The aim is to find the pressure at which the density of Y2PTe2S (P-3m1) equals 5.562 g/cm³ to within 0.030 g/cm³. Calculations were performed with PBE in VASP 6.6.1. Calculations are available only at 0, 2, 4 and 8 GPa.

The first run, at 4 GPa, gives 5.901 g/cm³. The result is too high. The side of the next step is fixed by the fact that pressure raises the density, and the run at 0 GPa gave 5.575 g/cm³. This value lies within the tolerance of the target, and the search stops here.